## TaBi2SbO8 (Cm): reaching a target volume per atom by varying the biaxial strain in the (010) plane

Using VASP 6.6.1 with PBEsol, we search for the biaxial strain in the (010) plane at which the volume per atom of TaBi2SbO8 (Cm) equals 13.78 Å³ to within 0.03 Å³. Only the following settings can be computed: -0.75, 0, +0.75 and +1.5 %.

The first run, at -0.75 %, gives 13.44 Å³. We know that stretching a crystal usually gives it more volume. With the current value too low, this points to 0 % as the next setting, and the run there gives 13.61 Å³. By a linear estimate through the last two runs, the target lies near +0.75 %. The run at +0.75 %, the nearest available setting, gives 13.79 Å³. This meets the target: at +0.75 % the value is 13.79 Å³, against the target of 13.78 Å³. The search took three runs.

Let us collect the runs from this section in one table, keeping the order in which they were done.

| strain (%) | volume per atom (Å³) |
|---|---|
| -0.75 | 13.44 |
| 0 | 13.61 |
| 0.75 | 13.79 |